## Finding the biaxial strain in the (0001) plane at which CaMg2Sb2 (P-3m1) reaches a target volume per atom

The task is to bring the volume per atom of CaMg2Sb2 (P-3m1) to 28.21 Å³, within 0.05 Å³, by changing the biaxial strain in the (0001) plane. Each run is a PBEsol calculation in VASP 6.6.1. The available settings are 0, +1, +2 and +3 %. Runs at any other setting are not possible.

The first setting is +2 %. It gives 28.61 Å³. From physics we know that stretching a crystal usually gives it more volume. The current value is too high, so we move to 0 %. The result is 27.87 Å³. A linear estimate puts the target at about +0.9 %. We choose the nearest setting, +1 %. The run gives 28.24 Å³. This is close enough to 28.21 Å³. The search ends after three runs.